Screening of crystals of four elements for a chosen value of the effective electron mass

I ask which of 14 crystals of four elements has an effective electron mass of 0.459 mₑ, within 0.070 mₑ, and calculate the effective electron mass one candidate at a time with r2SCAN in VASP.

The table gives the band gap of every candidate, as obtained in earlier calculations.

```
candidate	structure	band gap (eV)
Ba3SrSn2O8	Cm	3.4
GePbH2O4	I-42d	4.4
In6TeSe2S12	I4/m	1.8
Ca2TiSiO6	Fm-3m	2.9
V2GaInO8	P2	1.9
ScInCu2O4	P2/m	1.7
KScSiO4	P6_3	4.8
BaSc2TiO6	R32	2.4
Cs2LiVS4	Fddd	1.9
KHf2BiS6	P4/mmm	0.5
LaSc4InN6	C2/m	1.3
MgZn4Hg3S8	R3m	1.3
AlGa3Sb3P	Pmm2	0.4
ZnCd6HgSe8	P1	0.9
```

I guide the selection by a trend seen in earlier results for crystals of four elements: a larger band gap mostly comes with a larger effective electron mass.

1. A first calculation for ScInCu2O4 yields 0.640 mₑ.
2. The value lies above the target, so I select LaSc4InN6, with a smaller band gap of 1.3 eV. I find 0.460 mₑ.

The value agrees with 0.459 mₑ within the tolerance, so this crystal is the answer to the search.